Screening crystals of space group P6_3mc that contain tin for a target formation energy

To find which of 11 crystals of space group P6_3mc that contain tin has a formation energy of -0.70 eV/atom within 0.07 eV/atom, candidates are calculated one at a time with PBE+U in VASP.

Earlier calculations give the volume per atom of each candidate, as listed below.

| candidate | volume per atom (Å³) |
|---|---|
| Ba3Cr2SnO9 | 13.82 |
| Li4EuLu3Sn4 | 23.30 |
| Eu3Au8Sn4 | 23.73 |
| Ni3Cu2SnO8 | 10.88 |
| Na2Cr3SnO8 | 11.71 |
| Li4Eu3TmSn4 | 26.29 |
| Li4Eu4GaSn3 | 27.20 |
| LiGdSn | 23.94 |
| LiEuSn | 27.80 |
| NaEuSn | 31.99 |
| Mn3SnO8 | 11.53 |

Earlier results for crystals of space group P6_3mc that contain tin show that those with a larger volume per atom mostly have a higher formation energy. This guides the choice of the next candidate.

The search starts with Li4Eu4GaSn3, whose formation energy comes out as -0.45 eV/atom. To bring the value down, a crystal with a smaller volume per atom is chosen: LiGdSn, at 23.94 Å³. It gives -0.65 eV/atom. Since the value is within the tolerance, this crystal is the answer, and no further crystals need to be checked.